This memo records a search among 11 films with (101) faces for a minimum direct gap of 2.2 eV within 0.2 eV, calculating one candidate at a time with r2SCAN in the unnamed plane-wave code. For each candidate, mean nearest-neighbour distance is already available from earlier calculations:

```
candidate       crystal structure    film  mean nearest-neighbour distance (Å)
CaWO4(101)                 I4_1/a   4.7 Å                                1.852
SrAlGaSe4(101)             P4/nbm  12.0 Å                                2.467
SiO2(101)                P4_12_12   8.2 Å                                1.623
Mg4SiGe(101)               P4/mmm   7.2 Å                                2.709
YVO4(101)                  I4_1/a   9.1 Å                                1.798
BaAlGeF(101)               P4/nmm   7.7 Å                                2.527
HfO2(101)                P4_2/nmc  11.7 Å                                2.059
BeO(101)                 P4_2/mnm   4.6 Å                                1.518
CaMoO4(101)                I4_1/a   4.7 Å                                1.845
Ba3Lu2O6(101)              I4/mmm   8.4 Å                                2.248
HfGeO4(101)                I4_1/a   8.8 Å                                1.812
```

For films with (101) faces, earlier results show that those with a larger mean nearest-neighbour distance mostly have a smaller minimum direct gap. The next candidate is chosen on this basis.

Candidate 1: BeO(101). Result: 6.0 eV. The last value is too high. Moving to a larger mean nearest-neighbour distance, the next candidate is Ba3Lu2O6(101), with 2.248 Å. It gives 3.1 eV. By a linear estimate from the last two results, the target lies at a mean nearest-neighbour distance near 2.475 Å. SrAlGaSe4(101), at 2.467 Å, is the closest remaining candidate and gives 2.3 eV. This crystal meets the target of 2.2 eV within tolerance. The search ends after three runs.